Choosing the pressure to tune the density of Al3Cu2Ir (Fmm2)

At which pressure does the density of Al3Cu2Ir (Fmm2) reach 8.25 g/cm³, within 0.02 g/cm³? Calculations with PET-MAD-S 1.6 in UPET 0.3.1 answer this. The possible settings are 0, 1.5, 3 and 6 GPa, and no others.

A first calculation at 0 GPa yields 8.09 g/cm³. Because pressure raises the density, a result that is too low points to 3 GPa. That run gives 8.25 g/cm³. That is within tolerance, so no further run is needed. The search took two runs.